The aim was to find the share of Li replaced by Mg at which the Young's modulus of Li (bcc) reached 16 GPa, within 1 GPa. This was answered with PBEsol calculations in GPAW 26.7.0. Runs were possible only at the following settings: 0, 25, 50 and 75 %.

The first run, at 75 %, gave 46 GPa. After the first run at an extreme setting gave a value that was too high, the search was limited to settings on one side. The result for 50 % was 43 GPa. Still short of the target after a step in the right direction, the search continued to 0 %. It gave 12 GPa. The results at 0 % and 50 % bracketed the target. A run at 25 %, between them, gave 18 GPa. Neither 0 % nor 25 %, adjacent among the available settings, gave a result within the tolerance, although 16 GPa lay between their results. Interpolating linearly between the two suggested about 17 %. The better result came from 25 %, with 18 GPa.